## The maximum zone-centre phonon frequency without LO shift of crystals of space group R-3m that contain selenium: looking for a match

Calculations with rev-vdW-DF2 in VASP are used to identify which of 10 crystals of space group R-3m that contain selenium reaches a maximum zone-centre phonon frequency without LO shift of 214 cm⁻¹, within 10 cm⁻¹. The candidates are treated one at a time. Previous calculations have established the volume per atom of all the candidates, which are summarised in the table below.

| candidate | volume per atom (Å³) |
|---|---|
| AlSiSe | 23.579 |
| As2Te2Se | 26.563 |
| Sb8Se9 | 27.549 |
| P2Te2Se | 24.279 |
| Ge2SeS | 21.080 |
| MgGa2Se4 | 24.476 |
| Bi2Te2Se | 32.766 |
| MgAl2Se4 | 24.235 |
| As4Se3 | 22.748 |
| Sb4Se3 | 28.234 |

In crystals of space group R-3m that contain selenium, as earlier calculations show, a larger volume per atom mostly coincides with a lower maximum zone-centre phonon frequency without LO shift. The search takes this tendency as its guide.

The first candidate is MgGa2Se4, whose maximum zone-centre phonon frequency without LO shift comes out as 310 cm⁻¹.

The result exceeds the target, and the search turns to a larger volume per atom. The choice is As2Te2Se, at 26.563 Å³, which yields 214 cm⁻¹.

This crystal is therefore the one sought, and the search ends here.